We look for a crystal with a change in volume per atom of 1.74 %, within 0.20 %, among 12 indium-doped crystals. Candidates are calculated one at a time with r2SCAN, using the unnamed code.

For each candidate, the distance to the site's neighbours has been calculated before. These values are collected in the table below.

| candidate | crystal structure | defect | mean distance to neighbours (Å) |
|---|---|---|---|
| PbO2 | Pbcn | In-doped, cell of 24 atoms | 2.1617 |
| AlGa5N6 | Cm | In-doped, cell of 48 atoms | 2.1052 |
| Cu2HgSnSe4 | I-42m | In-doped, cell of 40 atoms | 2.6056 |
| GaP | R-3m | In-doped, cell of 52 atoms | 2.5396 |
| Si2Ge3Sn5 | R3m | In-doped, cell of 30 atoms | 2.7474 |
| CrReO4 | P-43m | In-doped, cell of 48 atoms | 2.3956 |
| Al3Ga4As5P2 | R3m | In-doped, cell of 42 atoms | 2.5861 |
| Al2Ga5Sb7 | Imm2 | In-doped, cell of 28 atoms | 2.8024 |
| Ge3Sn | R3m | In-doped, cell of 28 atoms | 2.6836 |
| LiTaO3 | R3c | In-doped, cell of 40 atoms | 2.1206 |
| GeO2 | P4_2/mnm | In-doped, cell of 24 atoms | 2.0769 |
| HgReO3 | cubic perovskite | In-doped, cell of 40 atoms | 2.0927 |

The selection is guided by a trend seen in earlier results for indium-doped crystals: a larger distance to the site's neighbours mostly comes with a smaller change in volume per atom.

1. Starting with In-doped PbO2, the calculated change in volume per atom is 0.38 %.
2. The result is below the target. We therefore move to a crystal with a smaller distance to the site's neighbours, namely In-doped GeO2 (2.0769 Å), which gives 5.31 %.
3. A linear estimate from the last two results places the target near a distance to the site's neighbours of 2.1383 Å. The closest remaining candidate is In-doped LiTaO3 (2.1206 Å), which gives 1.65 %.

This is the crystal the search was looking for.